### Which of the films with (11-20) faces reaches the wanted surface energy

Which of 15 films with (11-20) faces has a surface energy of 2.7 J/m², within 0.1 J/m²? The surface energy is calculated with PBEsol in Quantum ESPRESSO, one candidate at a time.

The mean nearest-neighbour distance of each candidate is known from earlier calculations:

```
candidate          crystal structure   film  mean nearest-neighbour distance (Å)
Ga5Sb2As2P(11-20)                R3m  6.2 Å                               2.4578
BaSi2(11-20)                  P6/mmm  8.2 Å                               2.7199
TaVN2(11-20)                   P-6m2  7.1 Å                               2.0224
Na3YCl6(11-20)                   R-3  7.0 Å                               2.5746
CaIn2P2(11-20)              P6_3/mmc  4.0 Å                               2.5431
Ni2Pd(11-20)                   P-3m1  3.9 Å                               2.3826
MgZnO2(11-20)                   R-3m  7.5 Å                               2.0345
Ga5As4P(11-20)                   R3m  4.0 Å                               2.3685
AlInCu2O4(11-20)                R-3m  6.1 Å                               1.8585
Ni(11-20)                        hcp  3.7 Å                               2.3044
ScGaInN3(11-20)                 P3m1  4.8 Å                               2.0692
ZrNbN2(11-20)                  P-6m2  7.6 Å                               2.1154
CdPb4Te4S(11-20)                 R3m  6.6 Å                               2.8564
NbN(11-20)                 NiAs type  8.9 Å                               2.1055
MgZnTe2(11-20)                   R3m  6.6 Å                               2.6374
```

For films with (11-20) faces, earlier results show that the surface energy is mostly lower where the mean nearest-neighbour distance is larger. This helps in choosing which candidate to try.

NbN(11-20) is calculated first. The result is 2.9 J/m². The result is above the target. A crystal with a larger mean nearest-neighbour distance is next, ZrNbN2(11-20) at 2.1154 Å, and it gives 2.7 J/m². The result meets the target value 2.7 J/m². This crystal is the one sought, found after two runs.